**Finding the strain along [100] under uniaxial stress that gives Ba2Fe4P3Br3 (Amm2) a target uniaxial stress**

We search for the strain along [100] under uniaxial stress at which the uniaxial stress of Ba2Fe4P3Br3 (Amm2) reaches −1.22 GPa within 0.20 GPa, computing each run with PBEsol in VASP. We restrict the calculations to the settings -3, -1.5, +1.5 and +3 %, since the setup admits no others.

At +1.5 %, the first calculation yields 0.91 GPa. So far the value is too high. We know that more stretching needs more tensile stress. The next run therefore uses −1.5 % and returns −0.79 GPa. The last step goes the right way but not far enough, so we continue to −3 %. It gives −1.81 GPa. The search ends without a match. Settings −3 % and −1.5 % sit next to each other and their results enclose −1.22 GPa, yet both miss the tolerance. The nearer one is −1.5 % at −0.79 GPa. Interpolating linearly between them gives roughly −2.1 %.

Below we list the runs described so far, one row per run, in order of execution.

```
strain (%)	uniaxial stress (GPa)
1.5	0.91
-1.5	-0.79
-3	-1.81
```